I ask which of 12 crystals that contain gallium has a formation energy of −0.61 eV/atom, within 0.03 eV/atom, and calculate the formation energy for one candidate at a time with r2SCAN in VASP 6.6.1. For each candidate, the table gives its mean nearest-neighbour distance from earlier calculations.

```
candidate          structure  mean nearest-neighbour distance (Å)
Al2GaBiAs2              P3m1                                2.503
Mn2AlGaIn2              P4mm                                2.683
Ga3Ni2                 P-3m1                                2.421
Ga2TeS2               I4/mmm                                2.680
Ga2InSb3               I-4m2                                2.697
AlGa4InSb6                Cm                                2.669
Al3Ga4As7                 Cm                                2.454
Ga2InSb3                Imm2                                2.682
GaAlP2                 I-42d                                2.365
Mg10GaTl                  C2                                3.064
TaGaPt          half-Heusler                                2.607
LuGaO3      cubic perovskite                                2.047
```

The choice is guided by a trend seen earlier for crystals that contain gallium. Where the mean nearest-neighbour distance is larger, the formation energy is mostly higher as well. Ga2TeS2 comes first and gives −0.03 eV/atom. To bring the value down I take Al2GaBiAs2, whose mean nearest-neighbour distance of 2.503 Å is smaller. It yields −0.30 eV/atom. A linear estimate from the last two results places the target near a mean nearest-neighbour distance of 2.300 Å. The closest remaining candidate is GaAlP2 (2.365 Å). It gives −0.63 eV/atom. This is the crystal I was looking for.